**Finding the strain along [1-100] under uniaxial stress that gives WMoSe2S2 (P-6m2) a desired band gap**

The aim here is to find the strain along [1-100] under uniaxial stress at which WMoSe2S2 (P-6m2) has a band gap of 0.55 eV to within 0.01 eV. We address this with LDA in Quantum ESPRESSO 7.5. The geometries used throughout were relaxed beforehand with r2SCAN+D3(BJ), a different method from the one used for the properties. Runs are available at -0.5, 0, +0.5 and +1 % and at no other settings.

A first run at 0 % returns 0.52 eV. This is too low, and a single run does not tell us which way to go, so we made a second run at +0.5 %. It gives 0.48 eV. A straight line through the last two runs reaches the target at about -0.38 %. The nearest available setting is -0.5 %, which gives 0.55 eV. The result falls within the tolerance, so this setting is the one we keep.